To find the pressure that brings the density of ScAuGe (P6_3mc) to 10.0 g/cm³ within 0.1 g/cm³, a series of PBE calculations was run in CP2K. Calculations are, however, available only at 0, 2.5, 5 and 10 GPa, so the answer must be drawn from these settings alone.

Starting at 5 GPa, one obtains 9.6 g/cm³.

10 GPa is the setting taken next. The reasoning is straightforward: the value is at present too low, and pressure raises the density. At 10 GPa the calculation gives 10.0 g/cm³. The target of 10.0 g/cm³ is thereby met to within the tolerance, and the search stops here.